At which share of Te replaced by S does the lattice parameter b of MgTe (wurtzite) reach 7.427 Å, within 0.050 Å? I answer this with LAK calculations in VASP. Runs are available at 0, 25, 50, 75 and 100 % and at no other settings.

Run one, at 100 %: 6.962 Å. My first run used the setting at one end of the range, and its result came out too low. That leaves only settings on one side, so I ran 50 % next, which gives 7.445 Å. It matches the target of 7.427 Å within the tolerance. Search complete. Exactly 7.427 Å would lie at roughly 51.9 %, interpolating between runs.